For YGaN2 (P3m1), the biaxial strain in the (0001) plane is sought that brings the minimum direct gap to 1.612 eV, within 0.020 eV, using PBEsol calculations in VASP. The accessible settings are limited to -3, -2, -1 and 0 %.

A first calculation at −1 % returns 1.360 eV. One run cannot show the direction for a value below the target. A run at −2 % is added and gives 1.530 eV.

The step helped but did not reach the target. A run further on, at −3 %, yields 1.608 eV. That result meets the target of 1.612 eV within the tolerance. The search stops after three runs.

The complete list of runs, in the sequence they were carried out, is given here.

| strain (%) | minimum direct gap (eV) |
|---|---|
| −1 | 1.360 |
| −2 | 1.530 |
| −3 | 1.608 |